At which biaxial strain in the (10-10) plane does the volume per atom of PbSb2O6 (P-31m) come to 15.17 Å³, within 0.02 Å³? Calculations with r2SCAN in the unnamed plane-wave code answer this. You may choose from 0, +0.8, +1.6 and +2.4 %, and no other settings are possible.

At 0 %, the first run gives 14.72 Å³. So far the result is too low, and it is known that stretching a crystal usually gives it more volume. The search therefore continues with +0.8 % and obtains 14.87 Å³. A straight line through the last two runs reaches the target at about +2.40 %. The nearest available setting is +2.4 %, which gives 15.17 Å³. That is close enough to 15.17 Å³: +2.4 % gives 15.17 Å³, and three runs were needed.